Which of the films with (001) faces has the wanted electron affinity

Among 16 films with (001) faces, we look for one whose electron affinity is 4.500 eV, to within 0.200 eV. Each candidate is calculated separately with HSE06, using VASP 6.6.1. Before these calculations, the structures were relaxed with a different method, PBE. For reference, we list the band gap of each candidate. These values come from earlier calculations.

| candidate | crystal structure | film | band gap (eV) |
|---|---|---|---|
| CdSbS2Cl(001) | Pnma | 6.4 Å | 2.0 |
| GeSnO4(001) | P2/c | 10.1 Å | 2.2 |
| Ge5S2O8(001) | – | 9 Å, S at the surface | 2.7 |
| NaLuO2(001) | I4_1/amd | 7.5 Å | 4.1 |
| Si2SnO6(001) | – | 8 Å, Sn at the surface | 1.6 |
| PbTe(001) | rock salt | 9.8 Å | 1.3 |
| CsGaS2(001) | C2/c | 11.0 Å | 3.7 |
| ZrSiO4(001) | I4_1/a | 10.6 Å | 5.7 |
| GaN(001) | rock salt | 6.4 Å | 0.6 |
| TiGe2O6(001) | C2 | 17.6 Å | 5.7 |
| ZnWO4(001) | P2/c | 7.5 Å | 4.2 |
| Si(001) | diamond | 12.3 Å, H-capped | 1.8 |
| MgTi2O5(001) | Cmcm | 10.1 Å | 3.9 |
| Ag2Se(001) | P2_12_12_1 | 15.4 Å | 0.4 |
| Cs2CdF4(001) | I4/mmm | 14.9 Å | 5.9 |
| SiGeO4(001) | P2_1/c | 9.4 Å | 4.4 |

The choice is guided by what earlier results show for films with (001) faces. Within this group, a larger band gap mostly comes with a smaller electron affinity.

The first candidate is Si(001), and its electron affinity comes out as 3.613 eV.

That lies below the target, so we look for a smaller band gap. The choice is Ag2Se(001), whose band gap is 0.4 eV, and the result is 5.248 eV.

From a linear estimate based on the last two runs, the target should lie at a band gap near 1.0 eV. The closest candidate left is PbTe(001), with 1.3 eV. Its result is 3.617 eV.

The last two results give a linear estimate. The target should lie at a band gap of about 0.8 eV. Among those left, GaN(001) is closest at 0.6 eV. It yields 4.601 eV.

With this, the target of 4.500 eV is met, and the search among the crystals ends.